The question is at which shear strain between [010] and [001] the mean nearest-neighbour distance of ZrHf5N6 (P2/m) reaches 2.242 Å, within 0.001 Å. I answered it with PBE calculations in CP2K 2026.2. Only 0, +1.12, +2.25 and +3.38 % are available as settings for the runs, so intermediate values can't be checked directly.

The first setting tried is 0 %, which gives 2.248 Å. Since the first run used an extreme setting and its value was too high, the search can only move one way from there. The next run, with +2.25 %, gave 2.234 Å. A straight line through the last two runs hits the target at about +1.0 %. The nearest setting available is +1.12 %, which gives 2.242 Å. This one is inside the tolerance, which ends the search.